The question was which of 16 crystals of space group P4/mmm had a mean nearest-neighbour distance of 3.0666 Å, within 0.0400 Å. We calculated the mean nearest-neighbour distance one candidate at a time, with PET-OMat-S in UPET. The table below gave the mean atomic mass of each candidate, known before the search started.

```
candidate    mean atomic mass (u)
SrNiCO2                        38
CrW2O9                         47
Cs2InAuI6                     134
SrCaCu2O4                      40
Fe5Co2Ni2Pd                    62
MgCuPI                         61
Co7Cu                          60
CaRuSeO2                       50
PdPtW6                        176
Cs2ZnPbBr6                    102
SnPb3Se4                      132
CoNiB2                         35
Mn6GeSnC2                      54
CaSn2PbSe6                     96
Hg2TeSe                       152
CaSm                           95
```

For crystals of space group P4/mmm, earlier results suggested that when the mean atomic mass was higher, the mean nearest-neighbour distance was mostly larger too. That steered the choice. The search began with SrCaCu2O4, at 2.1096 Å. That was too low, so the next crystal had a higher mean atomic mass. It was SnPb3Se4, with 132 u, and it gave 3.0656 Å. So this was the crystal we had been looking for.